We want to find the strain along [001] under uniaxial stress at which SnAs (rock salt) has a density of 6.80 g/cm³, to within 0.01 g/cm³. The calculations use PBEsol in the unnamed code. Calculations can be done at -1, 0, +1 and +2 % and at no other settings.

Our first calculation is at +1 %, and it gives 6.85 g/cm³.
So far the result is too high. We know that stretching a crystal usually lowers its density. That points us to +2 %, and this run gives 6.80 g/cm³.
That is within the tolerance, so the search ends here after two runs.